# Search over shear strain between [1-100] and [0001] for a target minimum direct gap in Al2GaN3 (P6_3mc)

At which shear strain between [1-100] and [0001] does the minimum direct gap of Al2GaN3 (P6_3mc) come to 2.944 eV, within 0.006 eV? We answer this with calculations using revPBE+D3(BJ) in CP2K. We take the crystal structures as relaxed with PBE and do not relax them again. The setup permits runs at 0, +1.8, +3.6 and +5.4 %. No intermediate or further settings enter the calculation.

We start at 0 % and obtain 3.055 eV.
The value from the first run is too high. That run used an extreme setting, so the search moves to the one side left open and tries +3.6 %. The result is 2.998 eV.
A straight line through the last two runs reaches the target at about +7.0 %. The nearest available setting is +5.4 %, and it gives 2.945 eV.
The value falls within the tolerance. We stop the search.